# Search of crystals that contain indium by bulk modulus

Task: among 11 crystals that contain indium, find one with a bulk modulus of 161.1 GPa, within 5.0 GPa. Each candidate is calculated in turn with PBEsol+D3 in SIESTA 5.4.2.

The formation energy of every candidate is known from earlier calculations. Here they are.

```
candidate            formation energy (eV/atom)
MgGaInO4 (R3m)                          −2.1643
GaIn3Bi2As2 (P-4m2)                     −0.0526
LiInO2 (R-3m)                           −1.9223
GaIn3Te4 (P3m1)                         −0.2918
InBiTeSe2 (R3m)                         −0.3813
GaIn2Sb3 (I-4m2)                        −0.0795
In2TeSe (P6_3mc)                        −0.3792
ZnIn2SnO6 (R3)                          −1.6975
AlGaIn2Se6 (P-6m2)                      −0.5128
In2SeS (P6_3mc)                         −0.5928
In2TeSe (R3m)                           −0.3930
```

We choose by formation energy. For crystals that contain indium, a higher formation energy has mostly gone with a lower bulk modulus.

GaIn2Sb3 is calculated first. Its bulk modulus is 48.3 GPa.

This is too low, so we need a lower formation energy. ZnIn2SnO6 has −1.6975 eV/atom. Its result is 161.2 GPa.

ZnIn2SnO6 gives 161.2 GPa, within the tolerance. Done after two runs.